**Volume per atom of TiPt6Si2 (P-6) as a function of biaxial strain in the (0001) plane**

Below, the biaxial strain in the (0001) plane is varied for TiPt6Si2 (P-6) until its volume per atom lies within 0.01 Å³ of 15.15 Å³. The calculations were done in UPET 0.3.1 with PET-OMat-S. Calculations are available only at the following settings: -3, -2, -1 and 0 %.

A first calculation at 0 % yields 15.20 Å³. We know that stretching a crystal usually gives it more volume. With the value too high, the next run uses -2 % and gives 15.10 Å³. A straight line through the two latest points meets the target at roughly -1.0 %, so the next run is at the nearest available setting, -1 %. It yields 15.15 Å³. Since this is within the tolerance, the search is complete.